For RbBr (rock salt), the pressure is varied until the minimum direct gap reaches 6.771 eV within 0.010 eV, with each run calculated by G0W0@PBE in ABINIT 10.8.3. Before these calculations, the structures were relaxed with a different method, r2SCAN. The choice is limited to 0, 0.5, 1 and 2 GPa, because runs were possible only at these settings.

The search begins at 1 GPa, and the result there is 6.803 eV.

The value is too high. Since a single run does not show the direction, a second run follows at 2 GPa, giving 6.906 eV.

A linear estimate based on the last two runs points to about 0.69 GPa. We therefore run at 0.5 GPa, the closest available setting, and obtain 6.745 eV.

Settings 0.5 GPa and 1 GPa are neighbours, and their results bracket 6.771 eV. Since neither result falls within the tolerance, no setting was found. The closest result, 6.745 eV, belongs to 0.5 GPa. A linear estimate places the target at about 0.72 GPa.